Goal: find which of 15 crystals that contain gallium has a Young's modulus of 96.7 GPa, within 5.0 GPa. The Young's modulus is calculated for one candidate at a time with MACE-MPA-0 in MACE. From earlier calculations, volume per atom for each candidate is as follows.

<table>
<tr><th>candidate</th><th>structure</th><th>volume per atom (Å³)</th></tr>
<tr><td>GaNi5P</td><td>P4/mmm</td><td>11.67</td></tr>
<tr><td>Gd2AlGaO6</td><td>C2/m</td><td>12.02</td></tr>
<tr><td>Ca4AlGa3Si4H4</td><td>P3m1</td><td>16.97</td></tr>
<tr><td>Al3Ga2Sb4As</td><td>Imm2</td><td>28.52</td></tr>
<tr><td>Ga3InSbAs2P</td><td>Pm</td><td>25.99</td></tr>
<tr><td>GaIn2Sb3</td><td>P3m1</td><td>34.01</td></tr>
<tr><td>Al5GaP3N3</td><td>Cm</td><td>15.05</td></tr>
<tr><td>Ga3InB2P6</td><td>C2</td><td>18.07</td></tr>
<tr><td>GaCuW2O8</td><td>P2</td><td>11.41</td></tr>
<tr><td>AlGa2In3As6</td><td>P1</td><td>26.57</td></tr>
<tr><td>ScGa2BiO6</td><td>R3</td><td>11.84</td></tr>
<tr><td>Al2GaIn2As5</td><td>Cm</td><td>25.75</td></tr>
<tr><td>BaSrAl4Ga4</td><td>C2/m</td><td>22.11</td></tr>
<tr><td>La2MnGa6</td><td>Fm-3m</td><td>20.31</td></tr>
<tr><td>GaAuS2</td><td>R-3m</td><td>20.78</td></tr>
</table>

Guide for the choice: in earlier results for crystals that contain gallium, volume per atom and Young's modulus mostly move in opposite directions, a larger volume per atom with a lower Young's modulus. First candidate: Gd2AlGaO6, with a Young's modulus of 186.4 GPa. That is too high, so the next candidate should have a larger volume per atom: AlGa2In3As6, with 26.57 Å³, which gives 65.6 GPa. The last two results give a linear estimate of about 22.82 Å³ for the volume per atom. Among the remaining crystals BaSrAl4Ga4 is closest, at 22.11 Å³. It gives 73.8 GPa. Since the value is too low, Ga3InB2P6 is tried next for its smaller volume per atom of 18.07 Å³. It gives 106.0 GPa. A straight line through the last two results puts the target at a volume per atom of about 19.24 Å³. Of those left, La2MnGa6 comes nearest (20.31 Å³) and gives 101.2 GPa. Close enough to 96.7 GPa, so this crystal is the one looked for.